The aim of this numerical experiment is to find the pressure at which the lattice parameter a of Si2N2O (Cmc2_1) reaches 8.483 Å, within 0.020 Å, using LDA calculations in SIESTA 5.4.2. The setup permits computations at 0, 4, 8 and 16 GPa, and no further settings are included in the series.

The first run, at 0 GPa, gives 8.847 Å. As the current result is too high and pressure usually shortens the lattice parameters, the search continues on the side this indicates, with 8 GPa. That run gives 8.641 Å.

The linear estimate from the last two runs places the target at roughly 14.1 GPa, so the next run is made at 16 GPa, the nearest setting available. It gives 8.470 Å. That is close enough to the target, so the search stops at this point, having taken three runs.